Among 15 crystals that contain rubidium, we look for a volume per atom of 31.84 Å³, within 2.00 Å³. Calculations with PBEsol in VASP 6.6.1 handle one candidate at a time. For every candidate, the mean atomic mass is already known:

```json
[
  {"candidate": "CsRb3 (Cu3Au type)", "mean atomic mass (u)": 97},
  {"candidate": "Rb2BaO2 (P-3m1)", "mean atomic mass (u)": 68},
  {"candidate": "RbTi (CsCl type)", "mean atomic mass (u)": 67},
  {"candidate": "RbK2YF6 (Fm-3m)", "mean atomic mass (u)": 37},
  {"candidate": "RbCdI3 (cubic perovskite)", "mean atomic mass (u)": 116},
  {"candidate": "RbH3O2 (P-3m1)", "mean atomic mass (u)": 20},
  {"candidate": "CsRb2MoF6 (Fm-3m)", "mean atomic mass (u)": 51},
  {"candidate": "RbBr (P4mm)", "mean atomic mass (u)": 83},
  {"candidate": "RbK2F3 (P-3m1)", "mean atomic mass (u)": 37},
  {"candidate": "Rb3Tl (Fm-3m)", "mean atomic mass (u)": 115},
  {"candidate": "Rb3Sr (Cu3Au type)", "mean atomic mass (u)": 86},
  {"candidate": "RbBr (Cm)", "mean atomic mass (u)": 83},
  {"candidate": "RbBr (rock salt)", "mean atomic mass (u)": 83},
  {"candidate": "Rb2MoF6 (Fm-3m)", "mean atomic mass (u)": 42},
  {"candidate": "Rb2AuAs6 (Fm-3m)", "mean atomic mass (u)": 91}
]
```

The choice of candidates draws on a trend seen in crystals that contain rubidium. There, a higher mean atomic mass mostly goes with a larger volume per atom.

We start with RbK2YF6. The calculation gives 21.36 Å³. This is below the target. A candidate with a higher mean atomic mass should help, and Rb2MoF6 has one, at 42 u. Its result is 17.81 Å³. The guide misleads here. The result for Rb2MoF6 moved away from the target, showing that the mean atomic mass is not everything. We keep going. Being below the target, the result points to a higher mean atomic mass. For RbTi (mean atomic mass 67 u), the calculation gave 32.31 Å³. This crystal is the one the search was looking for.